Using VASP 6.6.1 with PBEsol, we search for the pressure that brings the Drude plasma energy of CuPt (R-3m) to 7.272 eV within 0.020 eV. The accessible settings are restricted to 0, 5, 10, 15 and 20 GPa.

The first run, at 0 GPa, gives 7.065 eV. The first run used a setting at one end of the available range and gave a value below the target, so only settings on one side remain. The next run, at 5 GPa, gives 7.171 eV. Drawing a straight line through the last two results points to about 9.8 GPa. The run at 10 GPa, closest to this, gives 7.265 eV. The search is complete after three runs, since this value matches the target within the tolerance.